# Finding the biaxial strain in the (100) plane at which ZrHf2TiSe6S2 (Cm) reaches a target strain normal to the plane

We want the biaxial strain in the (100) plane at which ZrHf2TiSe6S2 (Cm) has a strain normal to the plane of 0.3 %. A tolerance of 0.1 % is allowed. The runs use rev-vdW-DF2 in VASP 6.6.1. The setting is limited to a fixed set. It can take -1.5, -0.75, +0.75 and +1.5 %, and nothing in between.

First run: +0.75 %. Result: -0.4 %.

We try -1.5 % next, because the value is too low and a crystal that is stretched in a plane usually gets thinner across it. The run gives 0.7 %.

The linear estimate from the last two runs is about -0.68 %. We take -0.75 %, the closest available setting. The result is 0.3 %.

The result lies within the tolerance, so the search is over.